# Finding the biaxial strain in the (001) plane that gives InBSbAs (Pmm2) the required in-plane stress

This search finds the biaxial strain in the (001) plane that brings the in-plane stress of InBSbAs (Pmm2) to 0.395 GPa, with a tolerance of 0.060 GPa. All runs were done with PBEsol in GPAW. Keep in mind that the calculations are available at -1, -0.5, +0.5 and +1 % and at no other settings.

Starting at -0.5 %, we obtain -0.494 GPa.

The current value is too low, and more stretching needs more tensile stress. This points to +0.5 % as the next setting. The run gives 0.393 GPa. This is acceptably close to the target of 0.395 GPa, so the search is complete.